This section describes a search among 12 crystals of four elements for a bulk modulus of 156.70 GPa, allowing 6.00 GPa. Candidates are calculated one at a time with SevenNet-0+D3(BJ) in SevenNet. As a starting point, earlier calculations supply the volume per atom of each candidate, summarised below.

| candidate | volume per atom (Å³) |
|---|---|
| Ga8Te3Se3S2 (Cm) | 25.9 |
| NaMgHI2 (P2/m) | 24.4 |
| Mg2CdSnO4 (Pm) | 12.7 |
| Ga4SbAsP2 (Pmm2) | 22.4 |
| YScAl2O6 (P-3m1) | 11.1 |
| Mg2HfGeO6 (R3) | 10.7 |
| SiGeSn2O8 (Pm) | 10.5 |
| Ga4GeSb2Te (Cm) | 27.8 |
| Sc2AsPO8 (I-4m2) | 11.2 |
| NaLiTa2O6 (Pmm2) | 12.5 |
| YGa2InO6 (P-3m1) | 12.2 |
| Ba2Hf2S5O (I4/mmm) | 22.7 |

Earlier results for crystals of four elements show that those with a larger volume per atom mostly have a lower bulk modulus. We use this to guide the choice among the candidates.

Our first calculation is for NaMgHI2, and the result is 29.87 GPa. Since the value is too low, we choose Sc2AsPO8, which has a smaller volume per atom of 11.2 Å³. The calculation yields 155.24 GPa. With this value inside the tolerance, the search is complete after two runs, and this crystal is the one sought.